# Searching crystals that contain calcium for a target effective hole mass

Using PBEsol in VASP, I calculate the effective hole mass of 11 crystals that contain calcium one at a time until one gives 0.829 mₑ within 0.060 mₑ. The band gap of each candidate is known from earlier calculations and is listed below.

| candidate | band gap (eV) |
|---|---|
| CaLaAlO4 (I4mm) | 3.0 |
| CaMgCdSb2 (P3m1) | 0.6 |
| CaLiGeHO4 (P2_1) | 3.9 |
| Ca6HfO8 (Fm-3m) | 4.1 |
| Ca3P4 (Fdd2) | 0.7 |
| SrCaCd4P4 (C2/m) | 0.8 |
| Ca2Zn2S3O (Pmm2) | 1.6 |
| SrCaC2O6 (R-3) | 4.9 |
| CaLuScTe2Se2 (P2/m) | 0.4 |
| CaMg2BiP (P3m1) | 0.6 |
| CaGeS2 (R-3m) | 1.5 |

Earlier results for crystals that contain calcium show that those with a larger band gap mostly have a larger effective hole mass. I used this to choose among the candidates.

I start with CaMg2BiP, whose effective hole mass comes out at 0.204 mₑ. That is too low, so I take a crystal with a larger band gap next: Ca2Zn2S3O, with 1.6 eV. It gives 0.446 mₑ. From a straight line through the last two points, the target should lie at a band gap of about 3.2 eV. Among the remaining crystals, CaLaAlO4 at 3.0 eV is closest. It gives 1.402 mₑ. I am ending the search without a match. From the results so far and the rule that guided the search, the crystal I want should have a band gap between 1.6 eV and 3.0 eV, but none of the untried candidates falls in that range. The closest result was that of Ca2Zn2S3O, at 0.446 mₑ.